**Screening films that contain sulfur for a target electron affinity**

This example shows how to search 11 films that contain sulfur for an electron affinity of 3.0 eV, to within 0.1 eV, by calculating the electron affinity of one candidate at a time with r2SCAN in GPAW 26.7.0. From earlier calculations we already know the band gap of each candidate:

```
candidate         crystal structure    film  band gap (eV)
Cd5Se4S(100)                   Immm   7.9 Å            0.5
Cd3Se2S(010)                 Cmc2_1   3.7 Å            2.2
BaS(11-20)                NiAs type  10.9 Å            2.1
BaCSNCl(010)                 P2_1/m   4.6 Å            4.6
YTlS2(11-20)                   R-3m   7.9 Å            2.1
KCSN(010)                      Pbcm  16.4 Å            4.6
CuAgS(010)                     Cmcm  10.1 Å            0.6
ZnS(110)                zinc blende   3.9 Å            3.3
Zn2BeSeS2(11-20)               P3m1   7.5 Å            3.2
Cd4TeSeS2(010)                   Cm   6.4 Å            2.1
Cd2SeS(11-20)                  R-3m   3.9 Å            1.3
```

A helpful pattern from earlier results on films that contain sulfur is that a larger band gap usually comes with a smaller electron affinity. We follow it when choosing.

The search starts with CuAgS(010), for which we obtain 4.4 eV. We are above the target, so we go to Cd3Se2S(010), whose band gap is larger at 2.2 eV. This gives 3.7 eV. That is too high, so we pick a crystal with a larger band gap: Zn2BeSeS2(11-20), whose band gap is 3.2 eV. It gives 3.0 eV. That falls within the tolerance, so the search among the crystals is complete.